Task: find the biaxial strain in the (100) plane at which the volume per atom of ScAlO3 (Cm) reached 11.66 Å³, within 0.02 Å³. Calculations were run with PBE in VASP. Settings available for the runs: -2, -1, 0, +1 and +2 %. Nothing in between could be run.

A first calculation at 0 % gave 11.47 Å³.

So far the result was too low. It is known that stretching a crystal usually gives it more volume. On that basis +2 % was chosen next. It gave 11.67 Å³.

The result lay within the tolerance, so the search stopped there.

Interpolating between runs, exactly 11.66 Å³ would have been reached at about +1.90 %.